**Picking a crystal by its maximum zone-centre phonon frequency without LO shift among crystals with the wurtzite structure**

Out of 12 crystals with the wurtzite structure, we want the one with a maximum zone-centre phonon frequency without LO shift of 206.96 cm⁻¹, give or take 20.00 cm⁻¹. Each candidate gets its own PET-OMat-S+D3(BJ) run in UPET. Each candidate has a known bulk modulus from earlier calculations. They are listed below.

```
candidate  bulk modulus (GPa)
InSb                    37.61
ZnO                    135.65
ZnSe                    62.21
InN                    128.40
GaN                    174.16
AlN                    195.80
CdTe                    40.63
InP                     63.57
ZnTe                    49.44
BN                     378.16
CdS                     58.50
InAs                    52.77
```

We look at earlier results for crystals with the wurtzite structure. Those with a higher bulk modulus mostly show a higher maximum zone-centre phonon frequency without LO shift. So we choose with that in mind.

For GaN, the maximum zone-centre phonon frequency without LO shift is 684.01 cm⁻¹. That's our starting point. Above target. Next is CdTe, whose bulk modulus is lower, at 40.63 GPa. We get 147.55 cm⁻¹. Draw a straight line through the last two results. Target at a bulk modulus of about 55.42 GPa. So we take InAs, whose bulk modulus is 52.77 GPa. That gives 208.72 cm⁻¹. So this is the crystal we were looking for.